Goal: an effective hole mass of 0.213 mₑ ± 0.040 mₑ among 10 crystals of space group R3m. Candidates are calculated one by one (PBE, the unnamed code). The table lists the band gap of every candidate, as known from earlier calculations.

```
candidate,band gap (eV)
ZnCdTe2,0.623
Zn2In2CdO6,0.435
Zn2Al2CdO6,0.754
Al5Sb2As3,0.504
Al3InSb2P2,0.368
Al3GaInAs5,0.334
Zn2Ga2CdO6,0.394
Li4CuAgSb2,0.384
GeSnTeSe,0.431
ZnBe3Te2S2,1.661
```

In earlier results for crystals of space group R3m, band gaps and effective hole masses mostly rise together, a larger band gap going with a larger effective hole mass. This guides the choice.

The first candidate is Li4CuAgSb2, with an effective hole mass of 0.104 mₑ. The result is too low. Al5Sb2As3, with the larger band gap of 0.504 eV, follows and gives 0.207 mₑ. Al5Sb2As3 gives 0.207 mₑ and meets the target. Total: two runs.